### A search through crystals that contain nitrogen for a wanted mean nearest-neighbour distance

Which of 13 crystals that contain nitrogen has a mean nearest-neighbour distance of 2.1558 Å, within 0.0100 Å? To answer this, the mean nearest-neighbour distance was calculated one candidate at a time using LDA in CP2K 2026.2. Since the mean atomic mass is already available for every candidate, it is given in the following table.

```json
[
  {"candidate": "ScAl2In2N5 (C2/m)", "mean atomic mass (u)": 39.86},
  {"candidate": "YAl5N6 (P-3m1)", "mean atomic mass (u)": 25.65},
  {"candidate": "Mg2MoN2F (P-6m2)", "mean atomic mass (u)": 31.93},
  {"candidate": "GaInAsN (Pm)", "mean atomic mass (u)": 68.37},
  {"candidate": "In3AsPN (P3m1)", "mean atomic mass (u)": 77.39},
  {"candidate": "YAl3N4 (Pm-3m)", "mean atomic mass (u)": 28.23},
  {"candidate": "YSc4N5 (C2/m)", "mean atomic mass (u)": 33.88},
  {"candidate": "ScAlN2 (P-4m2)", "mean atomic mass (u)": 24.99},
  {"candidate": "Sc2AlN3 (I-4m2)", "mean atomic mass (u)": 26.49},
  {"candidate": "ZnSnN2 (R3m)", "mean atomic mass (u)": 53.03},
  {"candidate": "Ge2SiN4 (Imma)", "mean atomic mass (u)": 32.77},
  {"candidate": "Y2Sc5AlN8 (C222)", "mean atomic mass (u)": 33.85},
  {"candidate": "Sc3GaInN5 (R3m)", "mean atomic mass (u)": 38.94}
]
```

Previous results for crystals that contain nitrogen reveal a tendency for a higher mean atomic mass to accompany a larger mean nearest-neighbour distance, and the candidates were chosen with this in mind.

1. The first candidate is YAl5N6, whose mean nearest-neighbour distance comes out as 2.0588 Å.
2. As this is too low, a crystal with a higher mean atomic mass was needed, so Sc3GaInN5 (mean atomic mass of 38.94 u) came next and gave 2.1994 Å.
3. According to a straight line through the last two results, a mean atomic mass of about 34.82 u should meet the target. The closest of the remaining crystals is YSc4N5, with 33.88 u, which gives 2.2005 Å.
4. This does not fit the rule of thumb, since the result for YSc4N5 is further from the target, which means that more than the mean atomic mass is involved, and the search continues. Because the last result is too high, YAl3N4 was taken next, as its mean atomic mass of 28.23 u is lower, and the calculation gives 2.1606 Å.

This meets the target of 2.1558 Å within the tolerance, so the search ends with this crystal after four runs.